Search over strain along [010] under uniaxial stress for a set density in TiSi2 (Cmcm)

For TiSi2 (Cmcm), the strain along [010] under uniaxial stress is varied until the density comes within 0.01 g/cm³ of 4.03 g/cm³. All runs use PBE in GPAW 26.7.0. No setting other than -3, -2, -1 and 0 % is open for a run.

The first calculation is done at 0 %. It gives 4.00 g/cm³.
So far the result is too low. Since stretching a crystal usually lowers its density, the search moves to -1 %. The value there is 4.03 g/cm³.
This lies close enough to the target of 4.03 g/cm³. The search stops after two runs.